We look for a crystal with a band gap of 0.56 eV, within 0.07 eV, among 12 crystals of three elements. Candidates are calculated one at a time with LDA, using GPAW.

For each candidate, the mean atomic mass is already known and is given in the following table.

<table>
<tr><th>candidate</th><th>structure</th><th>mean atomic mass (u)</th></tr>
<tr><td>Mg4GeSn</td><td>P4/mmm</td><td>48.1</td></tr>
<tr><td>Al2CuRh</td><td>P4/mmm</td><td>55.1</td></tr>
<tr><td>Zr2SiN4</td><td>Pm</td><td>38.1</td></tr>
<tr><td>K2CaH4</td><td>I4/mmm</td><td>17.5</td></tr>
<tr><td>Pb2TeSe</td><td>R-3m</td><td>155.2</td></tr>
<tr><td>ZrWO5</td><td>Amm2</td><td>50.7</td></tr>
<tr><td>Cd2TeSe</td><td>R-3m</td><td>107.8</td></tr>
<tr><td>Al3InP4</td><td>P-43m</td><td>40.0</td></tr>
<tr><td>ScInN2</td><td>I4_1/amd</td><td>46.9</td></tr>
<tr><td>Al3RhN</td><td>Pm-3m</td><td>39.6</td></tr>
<tr><td>TaRuSb</td><td>half-Heusler</td><td>134.6</td></tr>
<tr><td>Ti2N2O</td><td>I4/mmm</td><td>27.9</td></tr>
</table>

The selection is guided by a trend seen in earlier results for crystals of three elements: a higher mean atomic mass mostly comes with a smaller band gap.

Starting with Mg4GeSn, the calculated band gap is 0.00 eV. The result is below the target. We therefore move to a crystal with a lower mean atomic mass, namely Ti2N2O (27.9 u), which gives 0.51 eV. This crystal meets the requirement, and the search ends here.